The biaxial strain in the (0001) plane at which the band gap of W4Se5S3 (P3m1) equals 0.67 eV, to within 0.02 eV, is found by calculations in VASP with r2SCAN. The structures used here are those relaxed with PBE+D3(BJ). Runs can be carried out at -2, -1, 0, +1 and +2 % and at no other setting.

Starting at −2 % gives 0.91 eV. The first run used a setting at one end of the range, and its value was too high. Only settings on one side remain, so the next run uses −1 %. It gives 0.90 eV.

The step was in the right direction but too small. At +1 %, further along, the value is 0.68 eV. The result lies within the tolerance, and the search stops here, after three runs.